### On the pressure required for a given density of KCaNbWO6 (F-43m)

The aim is to find the pressure at which the density of KCaNbWO6 (F-43m) equals 6.28 g/cm³, within a tolerance of 0.01 g/cm³. The calculations use PET-OMAD-S in UPET. The set of settings at which calculations were possible is limited to 0, 2.5, 5, 7.5 and 10 GPa.

The search begins at 0 GPa, where the value obtained is 6.06 g/cm³.
At this stage the result is too low. It is known that pressure raises the density, and the search therefore moves to 5 GPa. This setting gives 6.21 g/cm³.
Drawing a straight line through the two most recent results suggests about 7.3 GPa. The run is therefore made at 7.5 GPa, the nearest available setting, and yields 6.28 g/cm³.
This value meets the target of 6.28 g/cm³ within the tolerance, so no further runs are required.